Pressure needed for a target volume per atom of InAlSb2 (P-4m2)

Task: set the pressure so that the volume per atom of InAlSb2 (P-4m2) is 29.8 Å³, within 0.2 Å³. Method: LDA. Program: CP2K 2026.2. The available settings are 0, 2, 4 and 8 GPa. No other setting can be run.

At 0 GPa, the first run gives 30.9 Å³. Result so far: too high. From physics, pressure lowers the volume per atom. The search therefore continues with 2 GPa, which gives 29.8 Å³. This matches 29.8 Å³ within the tolerance. The search stops after two runs.